Screening crystals of space group P3m1 for a chosen maximum zone-centre phonon frequency without LO shift

Among 11 crystals of space group P3m1, we look for one whose maximum zone-centre phonon frequency without LO shift equals 885.2 cm⁻¹ to within 20.0 cm⁻¹. The maximum zone-centre phonon frequency without LO shift is calculated with PET-OMat-S in UPET 0.3.1, one candidate after another. Each candidate's mean nearest-neighbour distance is already available from earlier calculations, and the table below sets these values out.

| candidate | mean nearest-neighbour distance (Å) |
|---|---|
| Ga2AsP | 2.416 |
| Zn6Te3Se2S | 2.506 |
| Mg2CdCo3O6 | 2.159 |
| CuAgAu3Sn3 | 2.730 |
| CrMoCN | 2.091 |
| MnCdPI | 2.727 |
| Ga2BSbAs2 | 2.319 |
| Zn2CdTeS2 | 2.471 |
| Mg3Cu3SeS5 | 2.343 |
| CuAgRu | 2.649 |
| HfSi7C8 | 1.914 |

Among crystals of space group P3m1, a larger mean nearest-neighbour distance has mostly gone together with a lower maximum zone-centre phonon frequency without LO shift in earlier results. We use this trend to decide which candidate to try next. We start with MnCdPI, whose maximum zone-centre phonon frequency without LO shift comes out as 224.5 cm⁻¹. Since the value is too low, the search turns to a smaller mean nearest-neighbour distance, choosing HfSi7C8 (1.914 Å). It gives 886.7 cm⁻¹. This crystal thus meets the target of 885.2 cm⁻¹ within the tolerance, and the search is complete after two runs.